In this example, the share of Pd replaced by Au is sought at which the Young's modulus of Pd (fcc) reaches 140.4 GPa, within 0.8 GPa. The question is answered by calculations with PBEsol in VASP. The choice of settings is limited, since a run can be set up only at 0, 50, 75 and 100 %.

At 0 %, the first run gives 143.0 GPa.

The first run was made at an end of the range, and the value obtained was too high. Only the settings on one side therefore remain, so 50 % is tried next. It gives 140.9 GPa. The required accuracy has been reached, and the search is finished with two runs.